Here I looked for the biaxial strain in the (0001) plane that gives ZnNiSn2 (P-3m1) a volume per atom of 18.736 Å³, allowing a deviation of 0.030 Å³. All runs used r2SCAN in the unnamed plane-wave code. Keep in mind that we can only run the calculations at -3, -2, -1 and 0 %, so the answer has to be one of those settings.

I started at 0 %, which gives 19.002 Å³. The current result is too high, and stretching a crystal usually gives it more volume. Putting those two together, the next setting to try was -1 %. It gave 18.751 Å³. This result is within the tolerance, which ends the search.